### Finding a match for a specified energy above the bulk among sheets that contain antimony

The goal was to identify which of 8 sheets that contain antimony has an energy above the bulk of 0.57 J/m² to within 0.01 J/m². For this purpose, the energy above the bulk was calculated with vdW-DF-C09 in SIESTA, one candidate after another.

For each candidate, the mean nearest-neighbour distance obtained in earlier calculations is given in the table below.

| candidate | form | mean nearest-neighbour distance (Å) |
|---|---|---|
| ScSbTe2Se | 3 layers | 2.8895 |
| NiSb2Te4 | 2 layers | 2.8629 |
| YBi2SbS6 | single layer | 2.6979 |
| InSbTe2Se | 2 layers | 2.9449 |
| Sb2Te2Se | single layer | 2.9773 |
| GaSbTeSe2 | 2 layers | 2.6183 |
| InSbSe3 | single layer | 2.7766 |
| BiSbTe3 | 2 layers | 3.0646 |

Earlier results for sheets that contain antimony show that those with a larger mean nearest-neighbour distance mostly also have a higher energy above the bulk, and this trend guided the choice among the candidates.

For the first candidate, InSbSe3, we obtain an energy above the bulk of 0.44 J/m². This is below the target, so we turned to a crystal with a larger mean nearest-neighbour distance, namely ScSbTe2Se (2.8895 Å), which gives 0.76 J/m². A straight line through the last two results puts the target at a mean nearest-neighbour distance of about 2.8225 Å. Of those left, NiSb2Te4 comes nearest (2.8629 Å), and it gives 0.56 J/m². With agreement within the tolerance, this crystal is the one sought, found after three runs.